For 11 films with (110) faces, the question is which one has an electron affinity of 4.19 eV, give or take 0.10 eV. The electron affinity of each candidate is calculated in turn with PBE+D3(BJ) in Quantum ESPRESSO. All structures were first relaxed with PBEsol, and these relaxed structures were used here. Earlier calculations give the band gap for every candidate, as listed here.

| candidate | crystal structure | film | band gap (eV) |
|---|---|---|---|
| AlCuSe2(110) | I-42d | 7.9 Å | 1.35 |
| RbCl(110) | CsCl type | 8.2 Å | 4.22 |
| CsI(110) | rock salt | 5.4 Å | 3.82 |
| ZnSe2(110) | Pa-3 | 8.8 Å | 0.92 |
| CdSe(110) | zinc blende | 12.9 Å | 1.18 |
| BAs(110) | zinc blende | 10.1 Å | 0.39 |
| BaS(110) | rock salt | 20.2 Å | 1.68 |
| InAs(110) | – | 9 Å, As at the surface | 0.86 |
| In2SbAs(110) | – | 9 Å, Sb at the surface | 0.64 |
| GaN(110) | zinc blende | 11.1 Å | 1.60 |
| SrCaSbI(110) | P4/mmm | 16.5 Å | 0.25 |

For films with (110) faces, earlier results suggest that the electron affinity is mostly smaller where the band gap is larger. Candidates are chosen with this in mind.

First in line is BAs(110), with an electron affinity of 4.75 eV.

That is too high, so a crystal with a larger band gap comes next: ZnSe2(110), with 0.92 eV. It gives 4.23 eV.

This is the crystal that was looked for, so the search ends here.